### Search among crystals that contain aluminium for a specified estimated Vickers hardness

For a set of 13 crystals that contain aluminium, a candidate with an estimated Vickers hardness of 5.3 GPa, within 0.1 GPa, was sought. The calculations were performed with MACE and MACE-MPA-0, one candidate at a time. Values of the mean nearest-neighbour distance are available from earlier calculations for all candidates and are collected in the following table.

```
candidate     structure  mean nearest-neighbour distance (Å)
AlGaInN3             Cc                                 1.95
AlIn2As2P          Imm2                                 2.49
AlGa3Sb2As2        Amm2                                 2.55
Al2Ga4SbAs5        P3m1                                 2.50
Al2Ga5As5P2         R3m                                 2.44
Al2B2Sb3P          Fmm2                                 2.23
AlGa2As3             Cc                                 2.48
Al4Ga2SbAs4P       C222                                 2.46
Al3GaSbAs3         Pmm2                                 2.51
AlGaInSb2As          Cm                                 2.60
Al2SbAs            P3m1                                 2.53
GaAlSb2          Pmn2_1                                 2.68
Al4In2As5P           Cm                                 2.48
```

Earlier results for crystals that contain aluminium show that those with a larger mean nearest-neighbour distance mostly have a lower estimated Vickers hardness. This trend was used to guide the choice of candidates. Initially, AlGaInSb2As was calculated, and its estimated Vickers hardness was found to be 3.7 GPa. Since the value fell short of the target, AlGa2As3, with a smaller mean nearest-neighbour distance of 2.48 Å, was calculated next, yielding 5.0 GPa. According to a linear estimate, the target corresponded to a mean nearest-neighbour distance of about 2.45 Å. The next candidate was Al4Ga2SbAs4P (2.46 Å), which gave 5.3 GPa. With 5.3 GPa, Al4Ga2SbAs4P satisfies the target of 5.3 GPa, and the search was concluded after three runs.